Search over pressure for ZnSiN2 (P3m1): the minimum direct gap should come to 2.364 eV within 0.007 eV. Calculations: HSE06@PBE, GPAW. Before the calculations, each structure was relaxed using PBEsol. The available settings are 0, 1.5, 3 and 4.5 GPa, and no runs can be made at other values.

The first run, at 1.5 GPa, gives 2.281 eV.

The value is below the target, and the direction is not yet known. Second run at 0 GPa gives 2.232 eV.

On a straight line through the last two runs, the target falls at about 4.0 GPa. The run at 4.5 GPa, closest to that, gives 2.367 eV.

This meets the target within the tolerance, and no further runs are needed.